This search addresses the pressure at which BaSn2PbO6 (P4/mmm) attains a minimum direct gap of 2.195 eV (tolerance 0.050 eV), using Quantum ESPRESSO at the PBE level. All calculations were carried out on structures previously relaxed with PBEsol. Only the settings 0, 5, 10 and 15 GPa were accessible to the calculations.

The first run, at 0 GPa, gives 1.847 eV. The value from the first run at an extreme setting was found to be too low, which left settings on one side only. 10 GPa was taken next and gave 2.579 eV.

Linear estimation based on the last two runs gives a setting of about 4.8 GPa. The run at 5 GPa, the closest available, results in 2.230 eV. This result is within the tolerance, so the search was concluded.